Searching crystals of three elements for a chosen minimum direct gap

Our target is a minimum direct gap of 3.436 eV, with a tolerance of 0.100 eV, somewhere among 15 crystals of three elements. We calculate the candidates one by one with PBE in VASP. We did not relax the structures with the same method: that step was done with PBEsol.

We already have the mean atomic mass for all candidates, as listed here.

| candidate | mean atomic mass (u) |
|---|---|
| Ge5Te4S (Cm) | 91 |
| HfGeO4 (I-4m2) | 53 |
| Sc3Al5N8 (Pm) | 24 |
| ZrGe2O6 (C222) | 37 |
| Al2CdS4 (spinel) | 42 |
| HfPbO3 (I4/m) | 87 |
| AlBiS3 (P2_1/m) | 66 |
| Zr3N2O3 (Cmcm) | 44 |
| BaCO3 (C2/m) | 39 |
| Mg2As2O7 (C2/m) | 28 |
| InBN2 (P3m1) | 38 |
| Ga3AlAs4 (Cm) | 67 |
| SiCO4 (P2) | 17 |
| ScGaN2 (R3m) | 36 |
| Sc3In2N5 (Immm) | 43 |

Earlier results for crystals of three elements show that those with a higher mean atomic mass mostly have a smaller minimum direct gap. This guides which candidate to try next.

1. First up is AlBiS3, with a result of 1.483 eV.
2. Too low, so we choose a lower mean atomic mass. The next candidate is Al2CdS4 (42 u), which gives 2.602 eV.
3. A linear estimate based on the last two results points to a mean atomic mass of about 24 u. The nearest candidate still available is Sc3Al5N8, with 24 u. It gives 3.499 eV.

That settles it after three runs: this crystal is the one we were looking for.